For Ca2TeSe (R3m), the question is which strain along [0001] under uniaxial stress brings the minimum direct gap to 2.582 eV within 0.008 eV. Calculations with LDA in CP2K 2026.2 were used to find out. The calculations were limited to the settings -1.5, -0.75, 0, +0.75 and +1.5 %. Any answer therefore refers to one of these values rather than to a point in between.

A first run was made at 0 %, and the result is 2.547 eV.

As the value is too low and the right direction is not yet known, the next run was at -1.5 %. It gives 2.626 eV.

A linear estimate from the last two runs puts the target at roughly -0.66 %, so the next run was at -0.75 %, the closest setting available. It gives 2.587 eV.

As this falls within the tolerance, no further runs were needed.